We seek, among 12 crystals of space group Pmm2, one whose longitudinal speed of sound is 6.8 km/s within 0.2 km/s, calculating the longitudinal speed of sound of one candidate at a time with MACE-MPA-0 in MACE 0.3.16. The table lists the volume per atom of each candidate as obtained in earlier calculations.

| candidate | volume per atom (Å³) |
|---|---|
| Cu3Ag3Sn2 | 17.1 |
| KNb2BiO6 | 13.9 |
| ScIn5N6 | 15.9 |
| Fe3CoNi4Pd4 | 12.9 |
| Al2GaIn3Sb3As3 | 29.5 |
| Mg2CdPb | 24.3 |
| MnFe2Ni5Pd4 | 13.0 |
| CaTi2PbO6 | 13.8 |
| HfNb2VN4 | 10.5 |
| TiWC2 | 10.5 |
| MnNi6Pt | 11.8 |
| La6LuSc | 34.5 |

Among crystals of space group Pmm2, a larger volume per atom has mostly gone with a lower longitudinal speed of sound in earlier results. The choice of candidate follows this trend.

Run 1, Al2GaIn3Sb3As3: 4.0 km/s. Too low. Next candidate, smaller in volume per atom: KNb2BiO6 (13.9 Å³), with 5.4 km/s. Since the last result is too low, the next candidate has a smaller volume per atom: HfNb2VN4, at 10.5 Å³, giving 6.8 km/s. This meets the target of 6.8 km/s, so the search ends with this crystal.